At what pressure does the lattice parameter c of AlIn2Sb2P (C2/m) come to 16.9995 Å (within 0.0500 Å)? To find out, we ran PET-MAD-S 1.6 calculations in UPET. Runs can only be done at the following settings: 0, 2, 4 and 6 GPa.

Our first run is at 6 GPa, with a result of 16.3093 Å. Given that pressure usually shortens the lattice parameters, and with the last value too low, the search moves on to 4 GPa. That run gives 16.5834 Å. That moved in the right direction, just not far enough. The next run is at 2 GPa, with a result of 17.0282 Å. With that, the result is inside the tolerance and no further runs are needed. If we interpolate between the runs, the value would be exactly 16.9995 Å at about 2.13 GPa.